## Which pressure gives FeCoPb2O6 (Fm-3m) the volume per atom I wanted

I searched for the pressure at which the volume per atom of FeCoPb2O6 (Fm-3m) comes to 10.01 Å³, with a tolerance of 0.03 Å³, running LDA in VASP 6.6.1. Keep in mind that I can only compute at 0, 4, 8 and 12 GPa.

I started at 0 GPa and got 10.59 Å³. At this point the value is too high. Since pressure lowers the volume per atom, I moved to 8 GPa, which gave 10.20 Å³. A straight line through the last two runs reaches the target at about 11.9 GPa. The nearest setting I can use is 12 GPa, which gives 10.03 Å³. This is close enough to 10.01 Å³, so no further runs were needed.